One at a time, 11 crystals of three elements are calculated with PET-OMAD-S in UPET until one shows a Debye temperature of 233 K, within 7 K. The volume per atom of each candidate is known from earlier calculations and is listed below.

<table>
<tr><th>candidate</th><th>structure</th><th>volume per atom (Å³)</th></tr>
<tr><td>SrPt2Si</td><td>P6_222</td><td>19.822</td></tr>
<tr><td>AlRh2Mo</td><td>P4/mmm</td><td>13.691</td></tr>
<tr><td>K8SeS3</td><td>Pm-3m</td><td>33.810</td></tr>
<tr><td>Al2InNi3</td><td>P-3m1</td><td>12.900</td></tr>
<tr><td>SiGe3Sn2</td><td>P3m1</td><td>26.003</td></tr>
<tr><td>LiInS2</td><td>I-42d</td><td>22.401</td></tr>
<tr><td>CsLiS</td><td>P4/nmm</td><td>24.966</td></tr>
<tr><td>SrAgP</td><td>P6_3/mmc</td><td>22.505</td></tr>
<tr><td>GaIn3N4</td><td>P-43m</td><td>14.403</td></tr>
<tr><td>Sn4Sb3As</td><td>Pm-3m</td><td>27.018</td></tr>
<tr><td>Sc3RhRu2</td><td>P-3m1</td><td>15.906</td></tr>
</table>

Earlier results for crystals of three elements show that those with a larger volume per atom mostly have a lower Debye temperature, which guides the choice among these candidates.

For Al2InNi3, the first candidate, the result is 381 K. Since the result is too high, the next candidate has a larger volume per atom. This is SrAgP, at 22.505 Å³, and it gives 310 K. On a straight line through the two latest results, the target lies near a volume per atom of 32.922 Å³. Among the remaining candidates, K8SeS3 (33.810 Å³) is closest and yields 230 K. The crystal thus meets the target within the tolerance, and the search ended.